Searching over the biaxial strain in the (10-10) plane for a wanted density in Mg2TiSiO6 (R3)

The target for Mg2TiSiO6 (R3) is a density of 3.84 g/cm³, within 0.01 g/cm³. The setting to find is the biaxial strain in the (10-10) plane, and r2SCAN calculations in VASP are used for it. The available settings are -1.6, -0.8, 0, +0.8 and +1.6 %, and no others.

Run one is at -0.8 % and yields 3.92 g/cm³. The value so far is too high. Since stretching a crystal usually lowers its density, the next setting to try is +0.8 %. It gives 3.83 g/cm³. This meets the target, and we stop. An interpolation between the runs suggests that 3.84 g/cm³ is hit exactly at about +0.622 %.